**Adjusting the biaxial strain in the (100) plane until CsPbIBr2 (P4/mmm) has the wanted density**

I search for the biaxial strain in the (100) plane that gives CsPbIBr2 (P4/mmm) a density of 4.861 g/cm³, within 0.010 g/cm³. The runs use PBEsol in VASP 6.6.1. I can run the calculations at -0.8, 0, +0.8 and +1.6 % and at no other settings.

Starting at 0 %, I get a value of 4.790 g/cm³. At this point the result is too low, and stretching a crystal usually lowers its density. That points to −0.8 %, and the run there gives 4.858 g/cm³. This lies within the tolerance, so I stop the search.